# Matching an elastic constant C13 specification within crystals of space group P3m1

This memo reports a search among 10 crystals of space group P3m1 for one with an elastic constant C13 of 83 GPa, to within 2 GPa. Candidates are calculated one after another with PET-OMat-S using UPET.

Earlier calculations give the mean nearest-neighbour distance for every candidate, as listed below.

```
candidate    mean nearest-neighbour distance (Å)
MnCrGeP                                    2.337
TiAl2W3C2                                  2.286
EuSnN2                                     2.171
In3BSbP3                                   2.452
GePb2C                                     2.416
Mg2Zn4Te3S3                                2.462
VGaSnC                                     2.099
B6Sb5As                                    2.229
ZnPbS2                                     2.490
Si5Ge2SnC4                                 1.991
```

Within crystals of space group P3m1, the mean nearest-neighbour distance and the elastic constant C13 have tended to move in opposite directions: those with a larger mean nearest-neighbour distance mostly have a lower elastic constant C13. This informs the choice. First up is B6Sb5As, at 35 GPa. With the result too low, the search moves to VGaSnC, whose mean nearest-neighbour distance is 2.099 Å, a smaller value. It yields 62 GPa. On a linear estimate, the target corresponds to a mean nearest-neighbour distance of about 1.998 Å. Running Si5Ge2SnC4, the closest remaining candidate at 1.991 Å, gives 83 GPa. The crystal meets the requirement, so no further candidates are checked. Total: three runs.